Crystals of space group Cm screened for shear modulus

We look for a shear modulus of 43.73 GPa, within 2.00 GPa, among 14 crystals of space group Cm. Each candidate gets its own PET-OMat-S calculation in UPET.

Below are the candidates with their volume per atom, taken from earlier calculations.

\begin{tabular}{lr}
\hline
candidate & volume per atom (Å³) \\
\hline
TaNbBi2 & 23.35 \\
Si6Ge3C & 19.13 \\
Ga2In2Te5S & 34.06 \\
GaIn3Sb3As & 33.01 \\
Ag2As2Te2SeS3 & 28.24 \\
GeSnPb3 & 37.86 \\
Al3Ga3Sb2N4 & 15.49 \\
Sc2Al3InN6 & 10.34 \\
GaMo4Se4S4 & 19.28 \\
Al2AsP & 22.16 \\
Al2Ga6In4Sb9As3 & 30.41 \\
MgZn3Se4 & 24.46 \\
Si8GeSnC2 & 17.69 \\
NiPt3Si4 & 14.54 \\
\hline
\end{tabular}

For crystals of space group Cm, volume per atom and shear modulus mostly move in opposite directions in earlier results. A larger volume per atom thus points to a lower shear modulus. This rule is limited to crystals of space group Cm.

The first candidate is GeSnPb3. Its shear modulus comes out at 11.88 GPa. Since the result is too low, the next choice is Ag2As2Te2SeS3, with a smaller volume per atom of 28.24 Å³. The calculation gives 5.54 GPa. Contrary to the rule of thumb, Ag2As2Te2SeS3 moved the result away from the target. The volume per atom does not account for everything. More candidates follow. Since the result is too low, the next choice is Si8GeSnC2, with a smaller volume per atom of 17.69 Å³. The calculation gives 51.27 GPa. A straight line through the two latest results hits the target at a volume per atom of roughly 19.43 Å³. The best match left is GaMo4Se4S4 with 19.28 Å³. Its value is 45.79 GPa. Since the result is too high, the next choice is TaNbBi2, with a larger volume per atom of 23.35 Å³. The calculation gives 31.55 GPa. The result is below the target, so we pick a crystal with a smaller volume per atom. This is Al2AsP, with 22.16 Å³. It yields 42.69 GPa. This crystal meets the target. No further candidates are needed.